The biaxial strain in the (001) plane is sought at which W (bcc) has a strain normal to the plane of −1.559 %, with a tolerance of 0.200 %. Calculations with PBEsol in VASP 6.6.1 decide the question. Calculations are available only at the following settings: -2, -1, +1 and +2 %.

A first calculation at −2 % returns 1.772 %.

It is known that a crystal that is stretched in a plane usually gets thinner across it. With the present value too high, the next run uses −1 % and gives 0.897 %.

The linear estimate based on the last two runs is +1.8 %. At +2 %, the nearest setting available, the result is −1.579 %.

The tolerance is met, and no further runs are needed. The search took three runs.